# Tuning the density of MgTe2 (Pa-3) by share of Mg replaced by Ca

For MgTe2 (Pa-3) I look for the share of Mg replaced by Ca that brings the density to 4.7 g/cm³ within 0.1 g/cm³. The runs are PBEsol calculations done in GPAW. The available settings are limited to 0, 25, 50, 75 and 100 %. No other settings can be run.

The run at 0 % comes first and gives 5.4 g/cm³. The first run used a setting at one end of the available range, and its result was too high. Only the settings on one side of it are left, so I run 25 % next. It gives 5.2 g/cm³.

The last step went the right way but not far enough, so I go on to 50 %. It gives 5.1 g/cm³. I keep going the same way, to 100 %, since the last step did not go far enough. It yields 4.7 g/cm³. This is within the tolerance, so I stop here.